For PdPt3Si2Ge2 (Pm), the biaxial strain in the (001) plane is sought at which the density equals 11.77 g/cm³ within 0.02 g/cm³. The search uses PBEsol as implemented in the unnamed code. Runs may be carried out at 0, +1, +2 and +3 %, and at no other settings.

At 0 %, the starting point, the result is 11.99 g/cm³.

The value so far is too high. Since stretching a crystal usually lowers its density, the next setting lies on the side this indicates, and +2 % gives 11.77 g/cm³.

The result is within tolerance, which concludes the search.